# Finding the pressure at which SrTiGa2Pt2 (Imm2) has a given lattice parameter a

We want the lattice parameter a of SrTiGa2Pt2 (Imm2) to be 3.7553 Å, within 0.0005 Å. The question is which pressure gives this. Calculations with PET-OMAD-S in UPET answer it. The runs can be done at 0, 0.5, 1 and 2 GPa. No other settings are possible.

We start at 0 GPa. The result is 3.7505 Å. Since the first run sits at the end of the range and gives a value that is too low, only one direction is open. We try 1 GPa. This gives 3.7554 Å. This is within the tolerance, so the search ends. Between the runs, interpolation puts the exact value of 3.7553 Å at about 0.980 GPa.